At which strain along [001] under uniaxial stress does TiNb2N3 (Immm) reach a transverse strain of 0.62 %, within 0.06 %? We answer this with PBE calculations in the unnamed code. Any run has to use one of -2, -1, +1 and +2 %.

A first run at +1 % returns −0.30 %. So far the result is too low. Given that a crystal that is stretched in one direction usually shrinks across it, −2 % is the natural next step, and it gives 0.66 %. The target of 0.62 % is thus met within the tolerance after two runs. An interpolation between runs gives about −1.88 % for exactly 0.62 %.